A crystal with an electron affinity of 4.17 eV within 0.04 eV is sought among 10 films with (100) faces that contain sulfur. The calculations, performed one candidate at a time, employ PBEsol in VASP. The geometries used here were obtained from an earlier relaxation with PBE.

For each candidate, the band gap has been determined in earlier calculations. These values are collected below.

| candidate | crystal structure | film | band gap (eV) |
|---|---|---|---|
| Zn3Te2S(100) | I-4m2 | 4.2 Å | 1.75 |
| In2SeS(100) | Pmn2_1 | 8.2 Å | 1.29 |
| In2TeS(100) | Pmn2_1 | 8.5 Å | 1.13 |
| BaZrS3(100) | Pnma | 10.8 Å | 0.95 |
| Cd3Te2S(100) | I-4m2 | 4.5 Å | 1.59 |
| Cd3TeSeS(100) | Imm2 | 6.6 Å | 1.17 |
| SnPb4SeS4(100) | I4mm | 8.5 Å | 1.18 |
| Zn5TeS4(100) | I-4m2 | 7.9 Å | 1.33 |
| ZnSO4(100) | I-4 | 10.0 Å | 4.23 |
| Sn2SeS(100) | Pmn2_1 | 8.2 Å | 0.90 |

For films with (100) faces that contain sulfur, prior data suggest that the band gap and the electron affinity move in opposite directions: a larger band gap mostly coincides with a smaller electron affinity. This relation is used to guide the search.

1. The first candidate is SnPb4SeS4(100), with a calculated electron affinity of 3.48 eV.
2. This result is too low, so a crystal with a smaller band gap is chosen next: Sn2SeS(100), with a band gap of 0.90 eV. It gives 4.20 eV.

This identifies the crystal sought, and no further candidates need to be examined.